# Finding the biaxial strain in the (001) plane that gives NaTi2BiO6 (P4mm) a chosen minimum direct gap

Suppose we want the minimum direct gap of NaTi2BiO6 (P4mm) to be 2.359 eV, within 0.006 eV. At which biaxial strain in the (001) plane does this happen? We find out through calculations with LDA, run in GPAW. Only 0, +0.5, +1 and +1.5 % are available as settings for the runs, and any answer must be chosen from among them.

A first run at 0 % gives us 2.438 eV. Since the first run sat at the edge of the available settings and its value was too high, all remaining candidates lie on one side. Of these, +1 % comes next, and it gives 2.359 eV. This is close enough to 2.359 eV to count as a match, so no further runs are needed. In total we made two runs.